### Screening crystals that contain bismuth for a target band gap

Which of 10 crystals that contain bismuth has a band gap of 1.7 eV, to within 0.1 eV? To answer this, the band gap is calculated for one candidate at a time, with PBEsol in Quantum ESPRESSO. Earlier calculations give the formation energy for every candidate, as set out in the following table.

```
candidate  structure  formation energy (eV/atom)
KZr2BiO6      P4/mmm                     −2.5863
HgPbBi2         P3m1                      0.2259
LiHf2BiO6      Fm-3m                     −2.5147
Na2NbBiO6         R3                     −1.8263
Li2PbBiP        P4mm                     −0.1687
K3BiCl6        Fm-3m                     −1.5717
KMgBi         P4/nmm                     −0.4972
TiAlBi2O6     P4/mmm                     −2.0776
Tl5BiSb4          Cm                      0.1921
In2BiSbS4       C2/m                     −0.3408
```

Since earlier results for crystals that contain bismuth show the band gap mostly to be smaller when the formation energy is higher, the candidates are chosen with this in mind. For the first candidate, Tl5BiSb4, the band gap comes out at 0.0 eV. Since the value falls short of the target, the next candidate should have a lower formation energy. This is K3BiCl6, at −1.5717 eV/atom, which yields 3.9 eV. From the last two results, a straight line suggests a formation energy of about −0.5767 eV/atom. The remaining candidate closest to this is KMgBi (−0.4972 eV/atom), giving 0.5 eV. The search ends here without a match. Judging by the results so far and the rule that guided the search, the crystal sought should have a formation energy between −1.5717 eV/atom and −0.4972 eV/atom, yet none of the candidates still untried falls in that range. The closest result was that of KMgBi, at 0.5 eV.